We look for the strain along [001] under uniaxial stress that gives Fe3NiB4 (Imm2) a volume per atom of 7.74 Å³, within 0.01 Å³. Each run is a PBEsol calculation in VASP. Pick the setting from this list: -3, -2, -1 and 0 %. Other values cannot be run.

First we calculate at 0 %. This gives 7.77 Å³.

So far the result is too high. We use a known fact here: stretching a crystal usually gives it more volume. This points to -2 %, which gives 7.71 Å³.

We draw a straight line through the last two results. It meets the target at about -1.0 %. We run at -1 %, the closest setting we have, and get 7.74 Å³.

The result is within the tolerance. The search is done.